Which of the crystals that contain titanium reaches the wanted density of states near the Fermi level

Out of 8 crystals that contain titanium, one with a density of states near the Fermi level of 0.19 states/eV per atom is sought, within 0.01 states/eV per atom. Each candidate is calculated in turn with MS2 in GPAW 26.7.0. Before these calculations, the structures had been relaxed with PBE+D3(BJ).

The mean atomic mass is already known for every candidate:

| candidate | mean atomic mass (u) |
|---|---|
| TiS2 (CdI2 type) | 37.3 |
| TiSnSe2S2 (P2/m) | 64.8 |
| ZrHfTiTe6 (R3) | 120.4 |
| TiTe2 (CdI2 type) | 101.0 |
| TiWTe2Se2 (P-6m2) | 107.5 |
| TiSe2 (CdI2 type) | 68.6 |
| TiSnTe4 (P3m1) | 112.8 |
| TiSeS (P3m1) | 53.0 |

Among crystals that contain titanium, a higher mean atomic mass mostly goes with a higher density of states near the Fermi level, according to earlier results. The search uses this as a guide.

The first calculation, for TiSe2, gives 0.24 states/eV per atom. Too high. The search moves to a lower mean atomic mass and takes TiSeS (53.0 u). Its result is 0.18 states/eV per atom. That matches the target of 0.19 states/eV per atom, so this is the crystal sought. The search stops here.